The target is a defect formation energy of 2.827 eV, with a tolerance of 0.100 eV. The candidates are 11 silicon vacancies. The defect formation energy comes from MACE-MPA-0 calculations in MACE 0.3.16, one crystal at a time. For each candidate, the outward shift of the neighbours is known from earlier calculations. The values follow.

```
candidate     crystal structure                                                           defect  mean outward shift of neighbours (Å)
Si5Ge2                      R3m                      Si vacancy (site 3 of 10), cell of 41 atoms                                -0.541
WMoSi3Ge                   P4mm  Si vacancy (next to 1 Ge, 1 Mo, 4 Si and 4 W), cell of 23 atoms                                -0.026
SiGe2Sn                     R3m                                     Si vacancy, cell of 27 atoms                                -0.522
SiGe                       P3m1                      Si vacancy (next to 4 Si), cell of 31 atoms                                -0.169
HfTiSi2Ge2                 F222                                     Si vacancy, cell of 35 atoms                                 0.002
MoSi4C5                    P3m1                       Si vacancy (site 1 of 4), cell of 39 atoms                                 0.243
MgSiN2                    I-42d                                     Si vacancy, cell of 31 atoms                                 0.215
Si10Ge12SnPb                 P1                      Si vacancy (site 5 of 10), cell of 23 atoms                                -0.349
Si15Ge                       Cm                     Si vacancy (site 14 of 15), cell of 47 atoms                                -0.248
Si5Ge                    Cmc2_1                       Si vacancy (site 5 of 5), cell of 35 atoms                                -0.065
Si                     P6_3/mmc                                     Si vacancy, cell of 35 atoms                                -0.244
```

Among silicon vacancies, those with a larger outward shift of the neighbours mostly have a higher defect formation energy. The search uses this as a guide.

The first candidate is the Si vacancy in Si5Ge2. Its defect formation energy comes out at 2.569 eV. This is too low. A crystal with a larger outward shift of the neighbours is next: the Si vacancy in SiGe2Sn, with -0.522 Å. It gives 0.277 eV. The result for the Si vacancy in SiGe2Sn moved away from the target, against the rule of thumb. The outward shift of the neighbours is not all that counts. To raise the result, we choose a larger outward shift of the neighbours. The candidate the Si vacancy in Si10Ge12SnPb (-0.349 Å) gives 1.494 eV. Linear estimate from the last two results: outward shift of the neighbours of about -0.160 Å. Nearest remaining candidate: the Si vacancy in SiGe, at -0.169 Å. Result: 2.871 eV. This crystal is the one sought. The search ends.